Which of the crystals of three elements reaches a wanted formation energy

Among 12 crystals of three elements, I search for a formation energy of -2.27 eV/atom within 0.10 eV/atom, using PBE+U in VASP for one candidate after another. Below, the candidates are listed with their known mean atomic mass.

| candidate | structure | mean atomic mass (u) |
|---|---|---|
| CsVF5 | Pmc2_1 | 39.83 |
| KCr8O13 | R-3 | 30.14 |
| CoSb2O4 | P4_2/mbc | 52.35 |
| Mn2Tc2O7 | I4_1/amd | 37.81 |
| CoPt3O4 | Cc | 88.52 |
| VAl3O6 | Pc | 22.79 |
| Ni4OF6 | P6_3mc | 33.16 |
| Mn3CdO7 | R-3 | 35.38 |
| Mn2Re2O7 | I4_1/amd | 54.03 |
| VAuO2 | Ama2 | 69.98 |
| Eu4LuHg24 | I-43m | 193.00 |
| GdPd2C2 | Fddd | 78.82 |

In earlier results for crystals of three elements, the formation energy mostly rises with the mean atomic mass, so a higher mean atomic mass points to a higher formation energy. I picked candidates on that basis.

My first calculation is for CoPt3O4 and gives -0.72 eV/atom.

Since the value is above the target, I choose KCr8O13, whose mean atomic mass is lower at 30.14 u. Its result is -2.23 eV/atom.

It matches the target of -2.27 eV/atom, so the search ends with this crystal.